Biaxial strain in the (110) plane needed to reach a target maximum zone-centre phonon frequency without LO shift in HfSiO4 (I4_1/amd)

Using PBEsol in the unnamed code, we determine at which biaxial strain in the (110) plane the maximum zone-centre phonon frequency without LO shift of HfSiO4 (I4_1/amd) comes to 1033.7 cm⁻¹, within 3.0 cm⁻¹. The data set covers the settings -2, -1, 0, +1 and +2 % and no others.

The search starts at 0 %, and the value there is 1006.9 cm⁻¹.
The value falls short of the target, but from one run the direction cannot be known. A second run at -2 % gives 1035.7 cm⁻¹.
That result is close enough to the target of 1033.7 cm⁻¹, and no further runs are needed.